Effective electron mass among crystals that contain scandium

Search among 14 crystals that contain scandium for an effective electron mass of 0.645 mₑ, within 0.020 mₑ. Each effective electron mass is calculated separately, with PBE in SIESTA. Each candidate has a known minimum direct gap from earlier work. The values are these:

```
candidate   structure  minimum direct gap (eV)
CsScSO           Pmm2                    1.298
ScBiO3             Cm                    2.390
Sc2HfO5        Cmc2_1                    4.643
Lu2ScAlO6      P4/mmm                    2.675
YSc2InN4         R-3m                    1.600
Ba2ScTaO6       Fm-3m                    2.982
Y2ScGaN4        P-42m                    0.543
Sc2Ga2SiO8       C2/m                    2.991
Sc5InN6          P2/m                    0.513
BaLaScO4         I4mm                    3.145
ScAl2GaN4          Cm                    3.160
ScAl2In3N6         Cm                    1.270
YScAl2O6         P3m1                    2.964
Y2Sc3Ga2N7       Imm2                    0.921
```

Among crystals that contain scandium, earlier results link the two properties. When the minimum direct gap is larger, the effective electron mass is mostly larger. The choice follows this.

1. First candidate: YSc2InN4, giving 0.391 mₑ.
2. The value falls short. The choice moves to a larger minimum direct gap: ScBiO3, at 2.390 eV. It gives 0.405 mₑ.
3. The result is below the target. So the next pick is BaLaScO4, with a larger minimum direct gap of 3.145 eV. It gives 0.680 mₑ.
4. From the last two results, a straight line gives a minimum direct gap of about 3.049 eV. The candidate Sc2Ga2SiO8, at 2.991 eV, is nearest. It gives 0.452 mₑ.

After four runs, no crystal was found. The wanted crystal should have a minimum direct gap from 2.991 eV to 3.145 eV. This follows from the results and from the rule that guided the search. None of the remaining candidates falls in that window. The nearest value came from BaLaScO4: 0.680 mₑ.